**Finding the thickness of a film with (100) faces that gives SnO2 (P4_2/mnm) the wanted minimum direct gap**

So, for SnO2 (P4_2/mnm), we're looking for the thickness of a film with (100) faces where the minimum direct gap comes out at 1.556 eV, within 0.030 eV. Each run is a revPBE calculation in GPAW. For the structures, we used ones already relaxed with PBEsol, a separate method from the one used here. Before guessing, remember that the setting can only be 4.8, 7.2, 9.5 and 11.9 Å, because those are the runs we are able to do.

We start at 4.8 Å and get 2.011 eV. Look at where we started: an end of the range, and the value was already too high. Only one direction is left, so we go to 7.2 Å, which gives 1.750 eV. We moved toward the target but fell short. Continuing in the same direction to 9.5 Å gives 1.555 eV. So we are within the tolerance of the target and can stop here.